The share of I replaced by Te at which BiI (C2/m) reaches the target lattice parameter a

The task is to determine the share of I replaced by Te that brings the lattice parameter a of BiI (C2/m) to 14.128 Å ± 0.030 Å, by calculations with PBE+D3(BJ) in SIESTA 5.4.2. Results can be obtained at 0, 8.33, 12.5 and 25 %, but not at intermediate settings.

At 8.33 %, the starting point, the result is 14.393 Å.

Since the value is too high and one run cannot indicate the direction, 12.5 % is tried next and gives 14.135 Å. With the target at 14.128 Å, the result falls within the tolerance. The search therefore stops.